Identification of a crystal of prescribed formation energy among crystals of four elements

The question is which of 11 crystals of four elements has a formation energy of -0.62 eV/atom, within 0.06 eV/atom. Candidates were calculated one after another with AM05 using SIESTA.

Values of the mean nearest-neighbour distance, obtained in earlier calculations, are available for all candidates and are listed below.

| candidate | structure | mean nearest-neighbour distance (Å) |
|---|---|---|
| ZrHf2SiO8 | Pmmm | 1.973 |
| Cs2PNO6 | Pm | 1.718 |
| Zr2InCuAu | Cmmm | 2.695 |
| Zr2TiVSi4 | Pmm2 | 2.567 |
| AlGaTeS2 | Imm2 | 2.357 |
| Hf2NbWGe8 | Pmmm | 2.764 |
| CdCu2SnTe4 | I-42m | 2.648 |
| Ag4SiGeS6 | P1 | 2.276 |
| Cd2NiAuPb2 | F222 | 2.829 |
| KLaBrN | R3m | 2.791 |
| MgCd3Te2Se2 | P3m1 | 2.708 |

In the search, use was made of the tendency, seen in earlier results for crystals of four elements, of a larger mean nearest-neighbour distance to go mostly with a higher formation energy.

A value of -0.40 eV/atom was obtained for the first candidate, Zr2InCuAu. The target having been exceeded, CdCu2SnTe4 was chosen for its smaller mean nearest-neighbour distance of 2.648 Å. Its calculation gave -0.08 eV/atom. Contrary to expectation, the result for CdCu2SnTe4 lies further from the target, so the mean nearest-neighbour distance alone is not decisive. Further candidates were then calculated. As the value exceeded the target, AlGaTeS2, whose mean nearest-neighbour distance is smaller at 2.357 Å, was calculated next and gave -0.74 eV/atom. This result is too low, so a candidate with a larger mean nearest-neighbour distance was taken next: Zr2TiVSi4, with a mean nearest-neighbour distance of 2.567 Å. It gave -0.61 eV/atom. The result matches the target of -0.62 eV/atom, and the search among the crystals was ended.